At which strain along [110] under uniaxial stress does the volume per atom of NbP (I4_1md) reach 15.64 Å³, within 0.01 Å³? WC calculations in SIESTA 5.4.2 answer this. The accessible settings are limited to -3, -2, -1 and 0 %.

The search starts at 0 %, which gives 15.71 Å³. So far the result is too high. Because stretching a crystal usually gives it more volume, the search moves to −2 %. The result there is 15.56 Å³.

A straight line through the last two runs reaches the target at about −0.9 %. The nearest available setting, −1 %, gives 15.64 Å³. The result lies close enough to 15.64 Å³, within the tolerance, and the search is complete.

Each run mentioned above appears in the table below, earliest first.

| strain (%) | volume per atom (Å³) |
|---|---|
| 0 | 15.71 |
| −2 | 15.56 |
| −1 | 15.64 |